# Finding the biaxial strain in the (0001) plane at which ZrMoN2 (P-3m1) reaches a given mean nearest-neighbour distance

Which biaxial strain in the (0001) plane gives ZrMoN2 (P-3m1) a mean nearest-neighbour distance of 2.2198 Å, to within 0.0007 Å? Calculations with PBEsol in the unnamed code are used to find out. Consider only 0, +0.5, +1 and +1.5 %, since runs at any other setting are not possible here.

The first run, at 0 %, gives 2.2060 Å. The value so far is too low. Since stretching a crystal usually moves its atoms apart, the next setting is +0.5 %. It gives 2.2106 Å.

A straight line through the last two runs reaches the target at about +1.50 %. The nearest available setting is +1.5 %, which gives 2.2197 Å. The tolerance is satisfied, and the search is complete.